The question is at which pressure the band gap of Li2S (antifluorite) reaches 3.10 eV, within 0.02 eV. Calculations with PBEsol in VASP 6.6.1 answer it. The permitted settings are 0, 5, 10, 15 and 20 GPa. Runs at other settings are not possible.

Run one is at 0 GPa. It gives 3.20 eV. The opening run used the extreme setting at one end. Its value lay above the target. The remaining candidates all lie on one side of it. Of these, 5 GPa comes next. It yields 3.11 eV. The result matches the target of 3.10 eV within the tolerance. The search stops after two runs.